The exercise asked at which shear strain ε_xz the energy above the undeformed crystal of Hf (hcp) reached 4.0 meV/atom, within 0.3 meV/atom. Calculations with PBEsol in the unnamed plane-wave code were used to answer it. The available settings were +0.29, +0.57, +0.86, +1.14, +1.43, +1.71 and +2 %, and no calculations were made between or beyond them.

The first run, at +0.57 %, gave 0.4 meV/atom. Given a value that was too low, and given that the energy rises as the crystal is deformed further, the search moved to +1.43 %. The calculation returned 2.7 meV/atom. The result had moved towards the target without reaching it, so +1.71 % was tried next, with 3.8 meV/atom as the result. With the result inside the tolerance around the target of 4.0 meV/atom, the search finished after three runs.